This section looks for a crystal among 11 crystals that contain iridium whose mean nearest-neighbour distance is 2.7128 Å, within 0.0300 Å. Candidates are calculated one after another with PBEsol in VASP 6.6.1.

For each candidate, the table gives the mean atomic mass, which is known beforehand.

\begin{tabular}{lrr}
\hline
candidate & structure & mean atomic mass (u) \\
\hline
IrRu6 & P-3m1 & 114.09 \\
GaIr & CsCl type & 130.97 \\
Al2Ir & I4/mmm & 82.06 \\
NiIrGe2 & Pmn2\_1 & 99.04 \\
Ce2FeIrSi2 & P-4m2 & 97.41 \\
RhIr3 & I4/mmm & 169.89 \\
IrRu & P-3m1 & 146.64 \\
TiCo3Ir3Mo & P-4m2 & 112.16 \\
HfIrRu2O8 & P2/m & 58.40 \\
HfNbVIrO8 & Pmmm & 53.55 \\
Ni3IrSi4 & R3 & 60.08 \\
\hline
\end{tabular}

The choice of candidates follows a pattern seen in earlier results for crystals that contain iridium: a higher mean atomic mass mostly comes with a larger mean nearest-neighbour distance. Starting with HfIrRu2O8, the calculation gives 1.9677 Å. Too low. The search turns to RhIr3, whose mean atomic mass of 169.89 u is higher, and finds 2.6996 Å. The search ends here, since this crystal meets the target of 2.7128 Å.